For TaMnGe4 (C2/m), the strain along [010] under uniaxial stress is varied until the density reaches 9.810 g/cm³, within 0.007 g/cm³. Each value comes from PBEsol in GPAW. The calculations can be run at -1.2, 0, +1.2 and +2.4 % and at no other settings.

The search begins at 0 %, with a result of 9.861 g/cm³.

The value so far is too high. Since stretching a crystal usually lowers its density, the next setting is +1.2 %, which gives 9.812 g/cm³. This meets the target of 9.810 g/cm³ within tolerance, and the search ends after two runs in total.